Target: a minimum direct gap of 6.0 eV, within 0.3 eV, among 11 crystals of space group Fm-3m. Calculations are HSE06@PBE in GPAW, one candidate per run. I used structures relaxed beforehand with r2SCAN. Known beforehand for all candidates: the mean atomic mass, as follows.

```
candidate   mean atomic mass (u)
KLaHf2O6                   63.10
Rb2SiF6                    34.78
Sr2TaInO6                  56.70
Rb3BiCl6                   67.81
K2SiF6                     24.47
Cs2NaYF6                   49.17
Cs2AgSbBr6                 97.49
RbKMg2F6                   28.72
Rb2PtI6                   125.27
SbF3                       44.69
K3LaBr6                    73.56
```

For crystals of space group Fm-3m, earlier results suggest that when the mean atomic mass is higher, the minimum direct gap is mostly smaller. That guides my next pick. Starting with Rb3BiCl6, I get a minimum direct gap of 4.9 eV. Below target. Next candidate: Sr2TaInO6, mean atomic mass 56.70 u, which is lower. It gives 6.0 eV. Close enough to 6.0 eV. This is the one.